Target: a maximum instantaneous d-shell moment of 1.64 μB, within 0.10 μB. Candidates: 12 crystals of 5 elements. Method: PBEsol+DMFT in w2dynamics 1.1.5 on the bands of Quantum ESPRESSO 7.5, one calculation at a time. Before these calculations, the structures were relaxed with r2SCAN. The calculations assume a paramagnet at 600 K. From earlier calculations, the maximum lasting d-shell moment is known for every candidate. It is listed below.

| candidate | structure | max. lasting moment of a d shell (μB) |
|---|---|---|
| MnCuAgSnSe4 | I-4 | 4.51 |
| ZnGa2In2CuO8 | Pm | 0.93 |
| TiZnCu2Se2S2 | Fmm2 | 0.04 |
| Nb2V2Si4As3P | I4mm | 0.13 |
| MnAlCdAgO4 | I-4 | 4.81 |
| Ti2V2Si4As3P | I4mm | 0.13 |
| Ta2V2Si4As3P | I4mm | 0.10 |
| BaSrHfNbO6 | F-43m | 0.37 |
| Ba2Fe2Se2OF2 | I4/mmm | 3.82 |
| Ba2Fe2Se2Cl2O | I4/mmm | 3.85 |
| BaSrZrNbO6 | F-43m | 0.27 |
| Sr2FeCuSO3 | P4/nmm | 4.65 |

Earlier results for crystals of 5 elements show a trend. Those with a larger maximum lasting d-shell moment mostly have a larger maximum instantaneous d-shell moment. This guides the choice. For Ba2Fe2Se2Cl2O, the first candidate, the calculation gives 3.87 μB. The result is above the target. So the next pick is ZnGa2In2CuO8, with a smaller maximum lasting d-shell moment of 0.93 μB. It gives 0.97 μB. The last result is too low. So a crystal with a larger maximum lasting d-shell moment is next: Ba2Fe2Se2OF2, with 3.82 μB. It gives 3.85 μB. After three runs, no crystal was found. The wanted crystal should have a maximum lasting d-shell moment from 0.93 μB to 3.82 μB. This follows from the results and from the rule that guided the search. None of the remaining candidates falls in that window. The nearest value came from ZnGa2In2CuO8: 0.97 μB.